### Which of the crystals of space group P-3m1 has the Debye temperature we want

We search 10 crystals of space group P-3m1 for a Debye temperature of 670 K, within 20 K, calculating one candidate at a time with PET-OMat-S in UPET 0.3.1. The table below collects the volume per atom of each candidate, as earlier calculations give it.

| candidate | volume per atom (Å³) |
|---|---|
| Ti3Al2Mo | 16.11 |
| Ta2NbGe3 | 18.31 |
| CuAuSn2 | 21.62 |
| Cd2SnS3 | 22.24 |
| Sc2HfN3 | 11.56 |
| Hf2VO6 | 10.37 |
| NiPdSn2 | 19.07 |
| MgNi2O3 | 9.47 |
| ZrTa2N3 | 11.22 |
| Ni2CuAuSn2 | 15.66 |

Here the volume per atom helps us. For crystals of space group P-3m1, earlier results show that a larger volume per atom mostly means a lower Debye temperature, so we pick candidates accordingly.

1. First up is Ti3Al2Mo. It comes out at 418 K.
2. That is too low, so we pick a crystal with a smaller volume per atom: Hf2VO6, at 10.37 Å³, which gives 545 K.
3. Since we're below the target, we try MgNi2O3, with its smaller volume per atom of 9.47 Å³. It gives 667 K.

This crystal meets 670 K, and we need to look no further.